The question is which of 9 crystals of space group Ama2 that contain oxygen has a band gap of 1.56 eV, within 0.10 eV. The band gap is calculated with PBE in VASP, one candidate at a time. The following table collects the formation energy of each candidate from earlier calculations.

```
candidate   formation energy (eV/atom)
La2YNbO7                       −3.3614
Ga2PbO4                        −1.6676
BaTiSnPbO6                     −2.2412
MgCoO2                         −1.6286
Fe2PbO4                        −1.1288
MgZnO2                         −2.0349
Al2PbO4                        −2.5086
KLi2AuO2                       −1.1075
MgCuO2                         −1.4812
```

For crystals of space group Ama2 that contain oxygen, earlier results link a higher formation energy with a smaller band gap in most cases, which indicates where to look next.

For MgZnO2, the first candidate, the result is 1.87 eV.

With the result above the target, the search moves to a higher formation energy and takes Ga2PbO4 (−1.6676 eV/atom), which gives 3.45 eV.

Against the rule of thumb, the value for Ga2PbO4 is further from the target than before. The formation energy is therefore not all that counts, and further candidates follow. With the result above the target, the search moves to a higher formation energy and takes KLi2AuO2 (−1.1075 eV/atom), which gives 1.57 eV.

This crystal is the one sought, which ends the search after three runs.